The search here runs through 10 crystals of space group P4/nmm that contain phosphorus, looking for a formation energy of −0.378 eV/atom within 0.070 eV/atom. Each candidate is calculated in turn with PBEsol, using VASP.

Earlier calculations already give the mean nearest-neighbour distance of each candidate, as the table shows.

```
candidate  mean nearest-neighbour distance (Å)
ZrCoP2                                  2.4151
WPO5                                    1.6431
MgCuP                                   2.4745
NbSiP                                   2.5343
CaFePF                                  2.2446
Li2CeP2                                 2.4956
MgAuP                                   2.5944
KCdP                                    2.9136
MgAgP                                   2.5998
LaCoPS                                  2.5256
```

A useful pattern holds for crystals of space group P4/nmm that contain phosphorus in earlier results: a larger mean nearest-neighbour distance mostly comes with a higher formation energy.

A calculation for MgCuP opens the search and yields −0.453 eV/atom. Since the value is below the target, LaCoPS follows, its mean nearest-neighbour distance of 2.5256 Å being larger. It returns −1.194 eV/atom. With LaCoPS, the value drifts away from the target despite the rule of thumb. So mean nearest-neighbour distance is only part of the picture, and the search carries on. To bring the value up, a crystal with a larger mean nearest-neighbour distance is chosen: KCdP, at 2.9136 Å. It gives −0.354 eV/atom. This is the crystal the search was looking for, found after three runs.